Biaxial strain in the (0001) plane needed for a given longitudinal speed of sound in Zn2SeS (P3m1)

Which biaxial strain in the (0001) plane gives Zn2SeS (P3m1) a longitudinal speed of sound of 4.85 km/s, to within 0.01 km/s? PBEsol runs in Quantum ESPRESSO 7.5 settle this. Runs are possible only at the following settings: -1.5, -1, -0.5 and 0 %.

At -1 % the first run gives 4.88 km/s. The result exceeds the target. A second run, at -1.5 %, shows the direction and gives 4.90 km/s. Since the last step led away from the target, the search turns to -0.5 %, which gives 4.85 km/s. The target 4.85 km/s is met within the tolerance, and the search ends.